The question is at which biaxial strain in the (001) plane the band gap of SrSiO3 (cubic perovskite) reaches 3.11 eV, within 0.01 eV. I answered it with calculations using PBEsol in Quantum ESPRESSO 7.5. Settings other than -1.5, -1, -0.5 and 0 % could not be run, so only those values are covered.

At -0.5 %, the first calculation comes out at 3.04 eV. That is too low, and one run doesn't show which way to go, so the second run is at 0 %. It gives 2.98 eV.

From a linear estimate through the last two runs, the target should be near -1.08 %. The closest available setting, -1 %, gives 3.10 eV. That matches 3.11 eV within tolerance, so the search is done.